Which of 15 crystals of space group P4/mmm has a formation energy of -2.0612 eV/atom, within 0.1000 eV/atom? The formation energy is calculated with LAK in VASP 6.6.1, one candidate at a time. Earlier calculations give the following values of mean nearest-neighbour distance for the candidates.

\begin{tabular}{lr}
\hline
candidate & mean nearest-neighbour distance (Å) \\
\hline
Na2CaIN & 2.62 \\
Na2IBr & 3.09 \\
NaLaZr2O6 & 2.23 \\
La2YAlO6 & 2.13 \\
WMo3 & 2.77 \\
HfNiSi2 & 2.71 \\
SrCaZr2O6 & 2.25 \\
Sr2CaAsBr3 & 3.07 \\
NaLaHf2O6 & 2.21 \\
HfGeN2 & 2.28 \\
Li2IBr & 2.90 \\
ZrHfSn2O6 & 2.25 \\
TiPbSO2 & 2.26 \\
K2IBr & 3.42 \\
Al2CuIr & 2.59 \\
\hline
\end{tabular}

To choose among the candidates, we use what earlier results show for crystals of space group P4/mmm: a larger mean nearest-neighbour distance mostly comes with a higher formation energy.

1. The search begins with La2YAlO6, whose formation energy is -3.4420 eV/atom.
2. That is below the target, so the next candidate has a larger mean nearest-neighbour distance: Al2CuIr, at 2.59 Å. It gives -0.6475 eV/atom.
3. Through the last two results a straight line suggests a mean nearest-neighbour distance near 2.36 Å. HfGeN2, at 2.28 Å, is the nearest of the remaining candidates and gives -0.4501 eV/atom.
4. Against expectation, the result for HfGeN2 is further off. So more than the mean nearest-neighbour distance matters, and we keep searching. Since the value lies above the target, we take NaLaHf2O6, whose mean nearest-neighbour distance is smaller at 2.21 Å. Its result is -3.6340 eV/atom.
5. The result is too low. We move to a crystal with a larger mean nearest-neighbour distance, SrCaZr2O6 (2.25 Å), which gives -3.5318 eV/atom.
6. Since the value lies below the target, we take TiPbSO2, whose mean nearest-neighbour distance is larger at 2.26 Å. Its result is -2.0049 eV/atom.

This crystal is the one that was looked for, so the search stops here.